### Which of the crystals that contain arsenic has the density of states near the Fermi level we are after?

Which of 8 crystals that contain arsenic has a density of states near the Fermi level of 0.50 states/eV per atom, to within 0.01 states/eV per atom? We calculate the density of states near the Fermi level for one candidate at a time, using TM in VASP 6.6.1.

For every candidate we already know the mean atomic mass, as shown in the following table.

| candidate | mean atomic mass (u) |
|---|---|
| Sc2AsTe (R-3m) | 73 |
| Sc2AsO (R-3m) | 45 |
| Sc2AsSe (R-3m) | 61 |
| Sc2AsS (R-3m) | 49 |
| Al2SbAs (P4/mmm) | 63 |
| Al3AsN2 (I-4m2) | 31 |
| Cu3AsSe4 (P-43m) | 73 |
| PtAs (NiAs type) | 135 |

Earlier results for crystals that contain arsenic show that those with a higher mean atomic mass mostly have a higher density of states near the Fermi level. We use this to guide our choice.

We start with Sc2AsTe, whose density of states near the Fermi level comes out as 0.44 states/eV per atom. The result is below the target, so the next candidate should have a higher mean atomic mass. We choose PtAs, with 135 u, and get 0.50 states/eV per atom. The result is near enough to 0.50 states/eV per atom, and this crystal is the one we wanted.